We want the biaxial strain in the (001) plane at which the volume per atom of Li2MnCoP2 (P-4m2) comes to 13.542 Å³, give or take 0.020 Å³, and we are finding it with PBE in VASP. The available settings are -1, -0.5, 0, +0.5 and +1 %, and nothing in between can be run.

First up is the run at 0 %, which gives 13.453 Å³. Our current value is too low, and stretching a crystal usually gives it more volume. That tells us which side to search, so the next setting was +0.5 %, giving 13.538 Å³. The target is reached at +0.5 %, with a result of 13.538 Å³. In all, the search needed two runs.